**Ba3Sr5Ti8O24 (P4/mmm): adjusting biaxial strain in the (110) plane to reach a given volume per atom**

At what biaxial strain in the (110) plane does the volume per atom of Ba3Sr5Ti8O24 (P4/mmm) reach 12.54 Å³, within 0.04 Å³? We answer this with r2SCAN calculations in VASP 6.6.1. The settings open to us are limited to -1.5, 0, +1.5 and +3 %.

A first calculation at 0 % yields 12.28 Å³. So far the result is too low, and stretching a crystal usually gives it more volume. That points to +3 %, which gives 12.86 Å³.

Linearly, the target should lie near +1.3 %. The closest setting available is +1.5 %, and it gives 12.55 Å³. That falls within the tolerance, which ends the search after three runs.